Question: which pressure brings the band gap of Cs2LiYCl6 (Fm-3m) to 4.574 eV, within 0.010 eV? Method: LDA in PySCF. The crystal structures had been relaxed with PBE before these calculations. No setting other than 0, 1.5, 3 and 6 GPa is open for a run.

The search starts at 1.5 GPa. The result there is 4.632 eV. The value is above the target. A second run at 6 GPa is needed to find the direction. It gives 4.539 eV.

A straight line through the last two runs reaches the target at about 4.3 GPa. The nearest available setting is 3 GPa. It gives 4.599 eV. Between 3 GPa and 6 GPa there is no further setting. The target of 4.574 eV lies between their two results. Each misses it by more than the tolerance. The closer is 3 GPa, giving 4.599 eV. A linear estimate places the target near 4.3 GPa.